Calculations with PBE, carried out in VASP 6.6.1, are used to find the biaxial strain in the (0001) plane at which CdPb3S4 (R-3m) has a density of 7.015 g/cm³, to within 0.010 g/cm³. At settings other than 0, +1, +2 and +3 %, no runs could be done.

The first run, at 0 %, gives 7.046 g/cm³. It is known that stretching a crystal usually lowers its density. With the current value too high, the search therefore moves to +2 %, where the result is 6.911 g/cm³. Since the results at 0 % and +2 % bracket the target, a run is made at +1 %, which lies between them. It yields 6.977 g/cm³. Of the two neighbouring settings 0 % and +1 %, whose results bracket the target of 7.015 g/cm³, neither lies within the tolerance. The best available value is 7.046 g/cm³, obtained at 0 %. A linear interpolation places the target at about +0.4 %.